The elastic constant C11 of crystals of three elements: a search for a set value

Here we have 10 crystals of three elements. We want one whose elastic constant C11 is 92.16 GPa, give or take 10.00 GPa. The runs use PET-MAD-S 1.6+D3(BJ) in UPET, one candidate at a time.

Earlier calculations give the volume per atom of each candidate. The table below lists them.

```
candidate  structure  volume per atom (Å³)
Mg2SeS         P-4m2                24.087
GaAlAs2         P3m1                22.544
LiLaBr4         R-3m                27.654
Si6SnC7          R3m                11.046
RbYF4           R-3m                16.739
Al6As5P         P3m1                22.211
CaMoN2      P6_3/mmc                11.119
Ga6InAs7         R3m                23.239
In2SeS         P-3m1                27.806
MgZn6Se7         R3m                22.805
```

Among crystals of three elements, a larger volume per atom mostly goes with a lower elastic constant C11. Earlier results show this. It guides our choice.

We start with Si6SnC7. The result is 420.23 GPa. The result is too high. A crystal with a larger volume per atom should help. We choose Ga6InAs7, at 23.239 Å³, and get 119.79 GPa. Linear estimate puts the volume per atom at about 24.360 Å³, so Mg2SeS (24.087 Å³) is next. It gives 85.98 GPa. This crystal meets the target of 92.16 GPa. The search ends after three runs.